On the pressure required for a prescribed volume per atom of Zr2Ni (I4/mcm)

This study seeks the pressure that brings the volume per atom of Zr2Ni (I4/mcm) to 17.952 Å³, within 0.040 Å³, by means of r2SCAN calculations with the unnamed plane-wave code. The available runs are restricted to settings of 0, 1.5, 3 and 6 GPa.

We begin at 0 GPa, which gives 18.294 Å³. The current value is too high. As pressure lowers the volume per atom, the appropriate next setting is 1.5 GPa, for which the calculation returned 18.072 Å³. A linear estimate based on the last two runs places the target near 2.3 GPa. The closest available setting is 3 GPa, which yields 17.866 Å³. Although 1.5 GPa and 3 GPa are neighbouring settings whose results enclose the target of 17.952 Å³, both remain outside the tolerance. The search therefore ends without a match. The closest result, 17.866 Å³, belongs to 3 GPa, and interpolation suggests that the target would be reached at about 2.4 GPa.

For reference, the complete sequence of runs is given in the following table.

\begin{tabular}{lr}
\hline
pressure (GPa) & volume per atom (Å³) \\
\hline
0 & 18.294 \\
1.5 & 18.072 \\
3 & 17.866 \\
\hline
\end{tabular}